The aim is to find the biaxial strain in the (100) plane that brings the band gap of TiSnPb2O6 (Pmm2) to 2.097 eV, within 0.010 eV. We answer this with PBE in CP2K 2026.2. The crystal structures come from a prior relaxation with PBEsol. The available settings are limited to -1, 0, +1 and +2 %.

The first run, at 0 %, gives 2.034 eV. Since one run alone does not reveal the direction and the value is too low, we try +2 % next and obtain 1.839 eV.

A straight line through the last two runs reaches the target at about -0.6 %. The nearest available setting is -1 %, which gives 2.099 eV. This lies within the tolerance of the target, and the search ends here.